**Finding the biaxial strain in the (110) plane that gives Co2PdPt (P4mm) its target mean nearest-neighbour distance**

We look for the biaxial strain in the (110) plane that gives Co2PdPt (P4mm) a mean nearest-neighbour distance of 2.5987 Å, to within 0.0050 Å, using PBE in the unnamed code. The only settings we can calculate are -3.6, -2.4, -1.2 and 0 %.

Starting point 0 %. Result: 2.6588 Å.

The value so far is too high. Since stretching a crystal usually moves its atoms apart, the next run moves to −1.2 %, which gives 2.6274 Å.

Drawing a straight line through the last two points puts the target near −2.3 %. At −2.4 %, the nearest option, we obtain 2.5959 Å.

That is within the tolerance. The search takes three runs in total.